Task: find the strain along [0001] under uniaxial stress at which BaBiO3 (R-3) has a band gap of 0.31 eV, give or take 0.01 eV. Each run uses SCAN+rVV10 in VASP 6.6.1. Only a fixed set of settings is allowed: -3, -2, -1 and 0 %.

To begin, we take -1 %. This yields 0.28 eV.

The result lies below the target, and one run gives no direction. So we also run at -3 %, which gives 0.35 eV.

A linear estimate from the last two points puts the target near -1.9 %. We run at -2 %, the closest setting on offer, and get 0.31 eV.

This is within the tolerance, so the search ends.